We look for the pressure that brings the mean nearest-neighbour distance of TiSnPb2O6 (Pmm2) to 2.0385 Å, allowing a tolerance of 0.0006 Å. The calculations use PBEsol in Quantum ESPRESSO 7.5. Since calculations could be done at 0, 2, 4, 6 and 8 GPa only, the question must be answered among these values.

The first run, at 0 GPa, gives 2.0454 Å. Because pressure usually brings the atoms closer together and the current value is too high, the search moves to 4 GPa. The result there is 2.0388 Å. This lies within the tolerance, so 2.0385 Å counts as reached after two runs in total.